## Finding the pressure that gives Nb2SnO6 (P-3m1) a target mean nearest-neighbour distance

We ask at which pressure the mean nearest-neighbour distance of Nb2SnO6 (P-3m1) reaches 2.0443 Å, within 0.0006 Å. We answer this with PBEsol calculations in Quantum ESPRESSO. Calculations are available only at 0, 2, 4 and 6 GPa.

At 0 GPa, the first calculation yields 2.0560 Å. The current result is too high. It is known that pressure usually brings the atoms closer together. This points to 2 GPa, which yields 2.0517 Å.

Fitting a straight line to the last two points gives roughly 5.4 GPa. The nearest setting we can use is 6 GPa. It returns 2.0445 Å. The target is met at 6 GPa, with 2.0445 Å. The search used three runs in total.